Using r2SCAN+D3(BJ)-ATM in the unnamed plane-wave code, the pressure was adjusted from run to run to bring the lattice parameter a of CsNaPdI2Br4 (I-4m2) to 8.117 Å, within 0.030 Å. The available settings are limited to 0, 1.5, 3 and 6 GPa.

The search begins at 0 GPa, which yields 8.319 Å. The value so far is too high. Since pressure usually shortens the lattice parameters, the next run used 1.5 GPa, which gave 8.113 Å. The value is accepted, being within the tolerance, and the search ends. By interpolation, the value of exactly 8.117 Å corresponds to roughly 1.47 GPa.